### The biaxial strain in the (001) plane at which ZrSi2O6 (C222) reaches a target minimum direct gap

The question is which biaxial strain in the (001) plane gives ZrSi2O6 (C222) a minimum direct gap of 7.777 eV, within 0.002 eV. It is answered by calculations with PBE0@PBE, carried out in GPAW. Each structure had first been relaxed with r2SCAN. Calculations are available only at the following settings: 0, +1.2, +2.4 and +3.6 %.

A first calculation at +1.2 % gives 7.772 eV. This is too low, and one run does not show which way to move, so a second run is made at +3.6 %. It gives 7.691 eV. The last step went the wrong way, so the next run is at 0 %, on the other side. It gives 7.778 eV. The run at 0 % gives 7.778 eV, which lies within the tolerance. The search ends here, after three runs. Between the runs, interpolation puts exactly 7.777 eV at about +0.20 %.

Below, the runs set out above are listed in full, in the order in which they were made.

| strain (%) | minimum direct gap (eV) |
|---|---|
| 1.2 | 7.772 |
| 3.6 | 7.691 |
| 0 | 7.778 |